# Finding the strain along [010] under uniaxial stress at which Sr2HfTiO6 (Amm2) reaches a set volume per atom

Task: set the strain along [010] under uniaxial stress so that the volume per atom of Sr2HfTiO6 (Amm2) is 12.851 Å³, within 0.010 Å³. Method: PBEsol. Program: VASP 6.6.1. Calculations can be done at -4.5, -3, -1.5 and 0 % and at no other setting.

The search starts at 0 %. The result is 12.941 Å³. Result so far: too high. From physics, stretching a crystal usually gives it more volume. The search therefore continues with -3 %, which gives 12.757 Å³. From the last two runs, a straight line puts the target at about -1.5 %. At -1.5 %, the closest setting, the run gives 12.847 Å³. This matches 12.851 Å³ within the tolerance. The search stops after three runs.